The aim was to find, among 13 crystals of space group I4mm, a crystal whose formation energy equals -2.906 eV/atom to within 0.100 eV/atom. Each candidate was calculated in turn using r2SCAN+rVV10 in VASP 6.6.1.

The following table gives the known mean atomic mass of each candidate.

```json
[
  {"candidate": "SrPb3O4", "mean atomic mass (u)": 97},
  {"candidate": "SnPb3O4", "mean atomic mass (u)": 101},
  {"candidate": "ZrWO5", "mean atomic mass (u)": 51},
  {"candidate": "CdCuPb2O4", "mean atomic mass (u)": 82},
  {"candidate": "TiWO5", "mean atomic mass (u)": 45},
  {"candidate": "BaLaAlO4", "mean atomic mass (u)": 52},
  {"candidate": "Ba2SrCaTi4O12", "mean atomic mass (u)": 39},
  {"candidate": "CaLaAlO4", "mean atomic mass (u)": 39},
  {"candidate": "LaAlPbO4", "mean atomic mass (u)": 62},
  {"candidate": "SrLaAlO4", "mean atomic mass (u)": 45},
  {"candidate": "MgCdPb2O4", "mean atomic mass (u)": 77},
  {"candidate": "ZnCdPb2O4", "mean atomic mass (u)": 82},
  {"candidate": "HfWO5", "mean atomic mass (u)": 63}
]
```

For crystals of space group I4mm, previous calculations indicate that those with a higher mean atomic mass mostly also have a higher formation energy, and the next candidate was chosen on this basis.

1. The initial candidate was Ba2SrCaTi4O12, whose formation energy came out at -3.528 eV/atom.
2. The result lies below the target. The next candidate, BaLaAlO4, has a higher mean atomic mass (52 u) and gave -3.470 eV/atom.
3. To raise the value, a candidate with a higher mean atomic mass was selected. LaAlPbO4, with 62 u, gave -2.957 eV/atom.

This crystal thus satisfies the target of -2.906 eV/atom and concludes the search.